CdTe (zinc blende), minimum direct gap. Want 1.94 eV, within 0.03 eV. Will scan thickness of a film with (110) faces. PBE calculations in VASP. Settings are limited to 4.7, 7, 9.4 and 11.7 Å. Other values cannot be run.

Initial setting 9.4 Å. Got 1.40 eV. Too low. One run does not show which way to go. Second run at 11.7 Å: 1.26 eV. Wrong direction. Next: 7 Å, on the other side. It gives 1.47 eV. Right direction, not far enough. Next: 4.7 Å. It gives 1.95 eV. That is within the tolerance. We stop here.

Full list of runs, in sequence:

```
thickness (Å)  minimum direct gap (eV)
9.4                               1.40
11.7                              1.26
7                                 1.47
4.7                               1.95
```